We look for the biaxial strain in the (001) plane at which HfSiSn2O8 (Pmmm) has a density of 6.656 g/cm³. A result within 0.020 g/cm³ of this counts as a match. All runs use SevenNet-0 in SevenNet 0.13.0. To answer this, we work with a short list of settings: -2, -1, 0, +1 and +2 %. No other settings can be used for the runs.

We begin at 0 %. This first run gives 6.880 g/cm³.

At this point the result is too high. Here a basic fact helps us: stretching a crystal usually lowers its density. Following it, we choose +2 % for the next run and obtain 6.661 g/cm³. This is within the tolerance, so we stop. In total the search needed two runs.